Question: at which biaxial strain in the (11-20) plane does the density of Ti3CN2 (P-3m1) reach 5.361 g/cm³, within 0.005 g/cm³? Answered by calculations with GFN1-xTB in tblite. Settings that can be run are limited to 0, +0.5, +1 and +1.5 %.

First run at +1.5 %: 5.300 g/cm³. Current value: too low. Since stretching a crystal usually lowers its density, the next setting is +1 %. Result: 5.332 g/cm³. From a linear estimate through the last two points, the target lies at about +0.55 %. The nearest setting available is +0.5 %, which gives 5.364 g/cm³. The target was 5.361 g/cm³, and this result is within tolerance. Done.